## Search among crystals that contain magnesium for a given effective electron mass

Target: an effective electron mass of 0.06 mₑ, within 0.01 mₑ, among 11 crystals that contain magnesium. Candidates are run one by one with PBEsol in VASP 6.6.1. Candidates and their band gap, known from earlier calculations:

| candidate | band gap (eV) |
|---|---|
| MgZn2Al3Sb3Te3 (Cm) | 1.4 |
| MgGeO2 (P3m1) | 0.7 |
| Mg2Zn2Cd4Te5Se3 (Pm) | 0.7 |
| MgAl4CdO8 (F-43m) | 3.6 |
| Mg6BiAs3 (Cm) | 0.4 |
| Mg2CdHg3Te6 (C2) | 0.3 |
| MgGe3O7 (C2) | 2.8 |
| MgZn2CdS4 (Cm) | 1.9 |
| Mg2Cd2TeSeS2 (Cmm2) | 1.2 |
| Mg4AsBr4Cl (P-6) | 1.8 |
| CsRbMgSe2 (P-4m2) | 1.3 |

Guide for crystals that contain magnesium, from earlier results: a larger band gap mostly comes with a larger effective electron mass.

For MgGeO2, the first candidate, the result is 0.83 mₑ. Too high, so next is Mg2CdHg3Te6, with its smaller band gap (0.3 eV). It comes out at 0.04 mₑ. On a straight line through the last two points, the target lies near a band gap of 0.3 eV. Mg6BiAs3 (0.4 eV) is nearest and yields 0.06 mₑ. This is the crystal that was sought, and the search ends.